**Ni3Cu3Sn2 (Pmm2): reaching a set transverse strain by adjusting strain along [001] under uniaxial stress**

I am looking for the strain along [001] under uniaxial stress at which the transverse strain of Ni3Cu3Sn2 (Pmm2) comes to -0.38 % (within 0.04 %), using MACE-MPA-0 in MACE 0.3.16. I have set up calculations at -1, -0.5, +0.5 and +1 % only. Settings between these values are not possible.

My first calculation was at -1 %. The result is 0.37 %. The value so far was too high. Since a crystal that is stretched in one direction usually shrinks across it, I moved to -0.5 %, on the side this points to, and obtained 0.18 %.

On a linear estimate through the last two runs, the target lies at about +0.97 %. I used +1 %, the nearest available, and obtained -0.35 %. This is within the tolerance, so I stopped the search after three runs.